Finding the biaxial strain in its plane that gives MoS2 (single layer) the wanted ionisation energy

The question here is what biaxial strain in its plane brings the ionisation energy of MoS2 (single layer) to 5.84 eV, to within 0.01 eV. Calculations with rev-vdW-DF2 in CP2K 2026.2 answer it. The settings we could run are 0, +0.5, +1 and +1.5 %. Nothing in between was computed.

Starting point +1 %, result 5.88 eV. The value is above the target, but one run says nothing about the slope. A second run at 0 % gives 5.96 eV. The last two runs, joined by a straight line, hit the target at roughly +1.50 %. +1.5 % is the nearest setting I can use, and it gives 5.85 eV. Good enough. The search ends here, after three runs in total.